Which of 13 crystals that contain tin has a mean nearest-neighbour distance of 2.6022 Å, within 0.0300 Å? We calculate the mean nearest-neighbour distance for one candidate at a time with PBEsol in VASP 6.6.1.

The mean atomic mass is already known for each candidate:

| candidate | mean atomic mass (u) |
|---|---|
| AgAuPdSn (Pmn2_1) | 132.5 |
| InCuSn2O6 (R3) | 51.2 |
| Al2CuSn (P4mm) | 59.1 |
| Zn2Cu2SiSn3P8 (C2) | 55.6 |
| HfSn (P2_13) | 148.6 |
| PdPtSn8 (C222) | 125.1 |
| CuAg4AuSn4 (Pm) | 116.7 |
| MgIn2SnAs4 (I-4) | 84.0 |
| SnSe2 (I-42d) | 92.2 |
| CuAgSn3 (P3m1) | 105.5 |
| Sn2SbCl (P-6m2) | 98.7 |
| Sr2RuSnO6 (C2/m) | 49.1 |
| CaSiSnO5 (C2/c) | 33.4 |

The choice follows a trend seen in earlier results for crystals that contain tin. When the mean atomic mass is higher, the mean nearest-neighbour distance is mostly larger too.

The search begins with HfSn, which gives 2.9061 Å.

This is too high. So a crystal with a lower mean atomic mass is next: CuAg4AuSn4, with 116.7 u. It gives 2.7639 Å.

By a straight line through the last two points, the target lies at a mean atomic mass near 80.4 u. We pick MgIn2SnAs4, with 84.0 u. It gives 2.6093 Å.

The search is complete. This is the crystal it was looking for.